Among 11 crystals that contain titanium, one with a density of states near the Fermi level of 1.814 states/eV per atom, within 0.030 states/eV per atom, is sought. Calculations with PBE in Quantum ESPRESSO are run one candidate at a time. Earlier calculations give the mean nearest-neighbour distance of each candidate. The table lists these values.

```
candidate          mean nearest-neighbour distance (Å)
Ti2CN (R-3m)                                     2.142
TiAl2Ir (I-4m2)                                  2.761
Ti4InSbC2 (P-6m2)                                2.351
ZrTi2Mo2N5 (C2/m)                                2.084
TiWCN (Pmm2)                                     2.161
TiIrO4 (Cmmm)                                    1.989
TiMo5 (P2/m)                                     2.708
HfTi4N5 (Immm)                                   2.132
TiAu (CsCl type)                                 2.824
ZrTi2MoC4 (C2/m)                                 2.179
TiAl (CsCl type)                                 2.759
```

For crystals that contain titanium, earlier results link the mean nearest-neighbour distance and the density of states near the Fermi level. A larger mean nearest-neighbour distance mostly means a higher density of states near the Fermi level. The choice of candidates follows this rule.

The first candidate is HfTi4N5. Its density of states near the Fermi level comes out at 0.418 states/eV per atom.

The value falls short of the target. TiAl2Ir, whose mean nearest-neighbour distance is larger at 2.761 Å, is calculated next. It gives 0.473 states/eV per atom.

This is under the target. Next is TiAu, with a larger mean nearest-neighbour distance of 2.824 Å. The result is 1.815 states/eV per atom.

This is the crystal we were looking for. No more candidates are needed.